**Determination of the biaxial strain in the (001) plane that sets the band gap of AlGa2As2P (I-4m2)**

This search looks for the biaxial strain in the (001) plane that gives AlGa2As2P (I-4m2) a band gap of 0.643 eV, allowing 0.020 eV. All runs are done in CP2K 2026.2 with optB88-vdW. The available settings are restricted to 0, +1, +2 and +3 %.

Run 1 is made at +1 %. Result: 0.802 eV. Too high. A second run at +2 % is needed to see which way the value moves. It gives 0.655 eV. With this result inside the tolerance of the target, the search is complete.